Biaxial strain in the (0001) plane required for a chosen density in TiPbSe2S2 (P3m1)

We looked for the biaxial strain in the (0001) plane that brings the density of TiPbSe2S2 (P3m1) to 5.73 g/cm³ (tolerance 0.01 g/cm³), calculating with rev-vdW-DF2 in VASP. Calculations can only be run at the following settings: -0.75, 0, +0.75 and +1.5 %.

The run at 0 % comes out at 5.68 g/cm³.
So far the result is too low, and stretching a crystal usually lowers its density. That points to −0.75 %, which gives 5.73 g/cm³.
That is within the tolerance of the target, so the search stops here.